We searched 10 crystals that contain arsenic for one with a formation energy of −0.215 eV/atom, within 0.010 eV/atom, calculating the formation energy of each candidate in turn with LDA in CP2K 2026.2. Before the search, the mean atomic mass of every candidate was already known. The values are listed here.

```
candidate    structure  mean atomic mass (u)
MnAs              Pnma                 64.93
AlGaIn2AsN3       Amm2                 55.41
In2AsP          Pmn2_1                 83.88
Al2Ga4As3P3      P-4m2                 54.21
CdSnAs2           Aem2                 95.24
Al4As3P             Pm                 45.46
Hg2AsI             R3m                150.75
Al2SbAs           P3m1                 62.66
AlBSbAs           P3m1                 58.62
In3AsP2           Imm2                 80.22
```

The choice of the next candidate followed earlier results for crystals that contain arsenic, in which a higher mean atomic mass was mostly accompanied by a higher formation energy.

The search began with Al2Ga4As3P3. Its formation energy was calculated as −0.432 eV/atom.

With the result too low, we chose In3AsP2, whose mean atomic mass of 80.22 u was higher. Its calculation gave −0.215 eV/atom.

With this result close enough to −0.215 eV/atom, the search among the crystals was complete.